For GaInN2 (R3m), the strain along [0001] under uniaxial stress is sought at which the elastic constant C13 equals 86.95 GPa to within 0.60 GPa. The elastic constant C13 is calculated with PBEsol using Quantum ESPRESSO 7.5. Calculations could be carried out only at the following settings: -0.5, 0, +0.5 and +1 %.

At 0 %, the result was 88.75 GPa. As the value is too high and the direction is not yet known, a second point was calculated at +1 %. The result was 82.63 GPa. A straight line through the last two runs reaches the target at about +0.29 %. The nearest available setting, +0.5 %, gave 85.76 GPa. The target of 86.95 GPa is bracketed by the results for 0 % and +0.5 %, which are neighbours among the available settings. Both miss the tolerance, so no setting is accepted. The result for +0.5 % is the closest, at 85.76 GPa. By linear interpolation the target would be reached at about +0.30 %.

The table below records each of these runs in the sequence in which it was performed.

```
strain (%)  C13 (GPa)
0               88.75
1               82.63
0.5             85.76
```